We seek, among 8 crystals that contain silicon, a crystal whose density equals 9.70 g/cm³ to within 0.30 g/cm³, calculating the density of each candidate in turn with VASP 6.6.1 using PBEsol. The mean atomic mass of every candidate is already known and is listed in the following table.

```
candidate          mean atomic mass (u)
ZrIr3Si3Ge (Pm)                  103.10
Si5Sn2Pb (P-42m)                  73.13
Zn2MoSiO7 (Cm)                    33.34
PdPt2Si (Pmc2_1)                 131.17
Si4GeSn (Pmma)                    50.61
Mg2SiSnN4 (I-42m)                 31.43
Nb3V3Si2 (R32)                    60.96
MgZnSi2GeO8 (Cm)                  26.65
```

Earlier results for crystals that contain silicon show that those with a higher mean atomic mass mostly have a higher density, and this trend guided the choice of candidates. Beginning with Zn2MoSiO7, one obtains a density of 4.60 g/cm³. Too low a result leads next to Si5Sn2Pb, whose mean atomic mass of 73.13 u is higher, and the calculation gives 4.76 g/cm³. The value lies below the target, which points to a candidate whose mean atomic mass is higher. For PdPt2Si, with 131.17 u, the result is 14.59 g/cm³. Joining the last two results by a straight line suggests a mean atomic mass near 102.30 u. The nearest remaining candidate is ZrIr3Si3Ge, with 103.10 u, for which the result is 11.06 g/cm³. Taken together, the results obtained so far and the rule that guided the search place the desired crystal at a mean atomic mass between 73.13 u and 103.10 u, yet none of the untried candidates falls within that window. The closest value came from ZrIr3Si3Ge, at 11.06 g/cm³.